**Selecting from crystals with the spinel structure by density**

Among 12 crystals with the spinel structure, one with a density within 0.09 g/cm³ of 5.26 g/cm³ is sought. Calculations with PBE in Quantum ESPRESSO are run for one candidate at a time. Known values of mean atomic mass for all candidates are listed here.

| candidate | mean atomic mass (u) |
|---|---|
| ZnCr2S4 | 42.5 |
| Cr2FeS4 | 41.2 |
| Al2CuO4 | 25.9 |
| LiTi2Te4 | 87.6 |
| LiMn2S4 | 35.0 |
| In2CdSe4 | 94.0 |
| NaTi2O4 | 26.1 |
| MgAl2O4 | 20.3 |
| Sc2ZnSe4 | 67.3 |
| MgIn2O4 | 45.4 |
| CdCo2O4 | 42.0 |
| MgGa2O4 | 32.5 |

The choice of candidates follows a pattern seen in earlier results for crystals with the spinel structure: a higher mean atomic mass mostly comes with a higher density.

For MgAl2O4, the first candidate, the result is 3.45 g/cm³. That is too low, so a crystal with a higher mean atomic mass comes next: Sc2ZnSe4, with 67.3 u. It gives 4.62 g/cm³. Drawing a straight line through the last two points, the target lies near a mean atomic mass of 93.0 u. The closest candidate left is In2CdSe4, at 94.0 u, with a result of 5.66 g/cm³. The last two results, joined by a straight line, point to a mean atomic mass near 83.7 u. Next is LiTi2Te4, whose mean atomic mass of 87.6 u is the closest remaining. The result is 5.25 g/cm³. This is the crystal that was looked for, so the search ends here.